# Screening crystals that contain arsenic for a chosen value of mean nearest-neighbour distance

We search 9 crystals that contain arsenic for a mean nearest-neighbour distance of 2.4197 Å, within 0.0070 Å, calculating one candidate at a time with MACE-MPA-0+D3(BJ) in MACE. For each candidate, the mean atomic mass is known in advance, as the following table shows.

\begin{tabular}{lrr}
\hline
candidate & structure & mean atomic mass (u) \\
\hline
TiCoAs & half-Heusler & 60.57 \\
Al2GaSbAsP & P1 & 58.56 \\
Al2Ga2AsP3 & Pm & 45.16 \\
AlB3AsN3 & Pmm2 & 22.04 \\
As2TeS2 & I4\_1md & 68.31 \\
Al6SbAs3P2 & Cm & 47.53 \\
In8As5P3 & P2 & 86.63 \\
Ga4Sb2AsP & P-4m2 & 78.54 \\
ZnInAsTe & R3m & 95.68 \\
\hline
\end{tabular}

To decide which candidate to try, we rely on earlier results for crystals that contain arsenic, in which those with a higher mean atomic mass mostly also have a larger mean nearest-neighbour distance.

The search starts with Al6SbAs3P2, for which the result is 2.4104 Å.

The result is too low, so we pick Al2GaSbAsP, which has a higher mean atomic mass of 58.56 u. Its calculation gives 2.4164 Å.

Al2GaSbAsP meets the target of 2.4197 Å with 2.4164 Å, after two runs.